For TiWO5 (Pmn2_1), the minimum direct gap depends on the strain along [010] under uniaxial stress. Runs with PBEsol in SIESTA find the strain along [010] under uniaxial stress that gives 2.021 eV, within 0.030 eV. The structures used here come from a relaxation with PBE. That step came first. The choice of setting is limited to -2, -1, 0, +1 and +2 %.

Run 1 is at 0 %. It gives 1.769 eV.

The value so far is too low. A second run follows at +1 %, to see which way to go. Result: 1.938 eV.

Not far enough yet. Going further, to +2 %, gives 2.079 eV.

No setting meets the tolerance. The neighbouring settings +1 % and +2 % give results on either side of 2.021 eV. Neither is close enough. The closest is +2 %, with 2.079 eV. A straight line between the two results reaches 2.021 eV at about +1.6 %.

Below is the full list of runs, in the order they were carried out.

```
strain (%),minimum direct gap (eV)
0,1.769
1,1.938
2,2.079
```